Using VASP with rSCAN, density of states near the Fermi level is calculated candidate by candidate to find which of 11 crystals that contain ruthenium reaches 0.30 states/eV per atom within 0.03 states/eV per atom. All structures had previously been relaxed at the r2SCAN level.

Known values of mean atomic mass for all candidates are given in the following table.

```
candidate             mean atomic mass (u)
NiRuWMo (Pmm2)                      109.89
RuMo3 (P2_1/m)                       97.23
ZrRuSb (P31m)                       104.68
Al3NiRu2 (Cmmm)                      56.96
Ni2RuSi6 (P-3m1)                     43.00
Ru2Mo2P3C (P3m1)                     62.37
Ni2Ir3RuSi3 (P3m1)                   97.71
TiTa2Nb2Ru5 (P4/mmm)                110.09
TiCo3Ru3Mo (P4mm)                    77.98
AlRuBi2O6 (R-3)                      64.20
KRu2BiO6 (Imm2)                      54.62
```

The choice of candidates relies on a trend from earlier results for crystals that contain ruthenium: a higher mean atomic mass mostly goes with a higher density of states near the Fermi level.

We begin with TiCo3Ru3Mo, obtaining 1.10 states/eV per atom.

Next is Ni2RuSi6, whose mean atomic mass of 43.00 u is lower. Its result is 0.23 states/eV per atom.

Since the value is too low, KRu2BiO6 is tried next, having a higher mean atomic mass of 54.62 u. It yields 0.29 states/eV per atom.

Since this agrees with the target of 0.30 states/eV per atom, the search ends with this crystal.